The task: among 13 crystals of space group Pmm2, find one with a density of states near the Fermi level of 0.11 states/eV per atom, give or take 0.01 states/eV per atom. Each candidate is calculated separately with PBE+D3(BJ), using VASP.

From earlier calculations we already know the mean nearest-neighbour distance of every candidate:

| candidate | mean nearest-neighbour distance (Å) |
|---|---|
| ScAgSeO | 2.227 |
| Ga2B2SbN3 | 1.800 |
| HgSnTeSe | 2.870 |
| AlB3AsN3 | 1.490 |
| ZrMoPBr | 2.569 |
| MgPbI2O2 | 2.429 |
| InAgSeO | 2.282 |
| GaAuSeS | 2.548 |
| InB3AsN3 | 1.528 |
| HfSnPbC | 2.366 |
| Cu3SbP | 2.373 |
| Ni2PBr2Cl | 2.341 |
| MgSiI2O2 | 2.179 |

For crystals of space group Pmm2, earlier results show the mean nearest-neighbour distance and the density of states near the Fermi level mostly rising together, so a larger mean nearest-neighbour distance suggests a higher density of states near the Fermi level. That guides our choice. First up is Ga2B2SbN3, with a result of 0.13 states/eV per atom. That's above the target. Next is InB3AsN3, whose mean nearest-neighbour distance is smaller at 1.528 Å, and it gives 0.20 states/eV per atom. Contrary to what we expected, InB3AsN3 is further from the target. Clearly, more than the mean nearest-neighbour distance matters. Since the result exceeds the target, the next candidate has a smaller mean nearest-neighbour distance. This is AlB3AsN3 (1.490 Å), which gives 0.11 states/eV per atom. The result is close enough, so the search can stop here with this crystal.